Runs in the unnamed plane-wave code with PBEsol are used to find the strain along [001] under uniaxial stress at which the maximum zone-centre phonon frequency without LO shift of Na4TiP2O9 (Cmme) comes to 1161.5 cm⁻¹, to within 0.6 cm⁻¹. No setting other than -1, 0, +1 and +2 % can be run.

The first run, at +2 %, gives 1148.7 cm⁻¹.

The first run used the setting at one end of the range, and its value was too low. Only settings on one side remain, so +1 % is next. It gives 1152.9 cm⁻¹.

Drawing a straight line through the last two results puts the target near -1.0 %. At -1 %, the nearest available, the value is 1161.2 cm⁻¹.

This lies close enough to the target of 1161.5 cm⁻¹, and the search stops after three runs.

Table of runs, in order of calculation.

```
strain (%)	max. phonon at Γ, no LO shift (cm⁻¹)
2	1148.7
1	1152.9
-1	1161.2
```